Finding the biaxial strain in the (100) plane that gives TiSi (Cmmm) a target volume per atom

We want the biaxial strain in the (100) plane at which TiSi (Cmmm) has a volume per atom of 14.09 Å³, give or take 0.02 Å³. The runs below use PBEsol in VASP. Only the following settings are available for the runs: 0, +1, +2 and +3 %.

Starting at +1 %, the run gives 14.24 Å³. The value so far is too high. Since stretching a crystal usually gives it more volume, the next setting to try is 0 %, and that gives 14.10 Å³. That meets the target within the tolerance, and the search ends here.